### Finding the biaxial strain in the (001) plane that gives La2AlNiO6 (P4/mmm) a chosen in-plane stress

The question is which biaxial strain in the (001) plane brings the in-plane stress of La2AlNiO6 (P4/mmm) to -3.299 GPa, within 0.300 GPa. Runs with SevenNet-0 in SevenNet are used to find it. Runs could be carried out at -1, -0.5, +0.5 and +1 % and at no other setting.

The first run, at +0.5 %, gives 1.474 GPa. The value obtained so far was too high. It is known that more stretching needs more tensile stress. The next run therefore used -1 %, on the side this points to. It gave -3.173 GPa. With this result, the target of -3.299 GPa is met within the tolerance. The search is complete.